Which of 10 films with (110) faces had an electron affinity of 4.5 eV, to within 0.1 eV, was determined by calculating one candidate at a time with PBE in GPAW 26.7.0.

Before the search, the mean nearest-neighbour distance of each candidate was known from earlier calculations. The values were these.

| candidate | crystal structure | film | mean nearest-neighbour distance (Å) |
|---|---|---|---|
| BaSe(110) | rock salt | 9.4 Å | 3.175 |
| BeS(110) | zinc blende | 15.5 Å | 2.086 |
| RbKIBr(110) | P4/mmm | 7.1 Å | 3.482 |
| ZnF2(110) | rutile | 10.2 Å | 2.014 |
| SrS(110) | rock salt | 10.7 Å | 2.945 |
| Cs2PbCl6(110) | Fm-3m | 3.8 Å | 2.790 |
| KI(110) | CsCl type | 6.1 Å | 3.638 |
| Ga5Bi2Sb3(110) | – | 11 Å, Bi at the surface | 2.685 |
| CdS(110) | zinc blende | 14.5 Å | 2.525 |
| HgTe(110) | zinc blende | 11.7 Å | 2.829 |

The choice of candidates followed earlier results for films with (110) faces, in which a larger mean nearest-neighbour distance mostly came with a smaller electron affinity.

The first candidate, KI(110), gave an electron affinity of 2.0 eV.

This was too low, so a crystal with a smaller mean nearest-neighbour distance came next: Ga5Bi2Sb3(110), with 2.685 Å. It gave 3.8 eV.

Since the value was below the target, the search moved to a smaller mean nearest-neighbour distance with CdS(110), at 2.525 Å, which gave 4.6 eV.

The result matched the target of 4.5 eV within the tolerance, so this crystal was the one sought.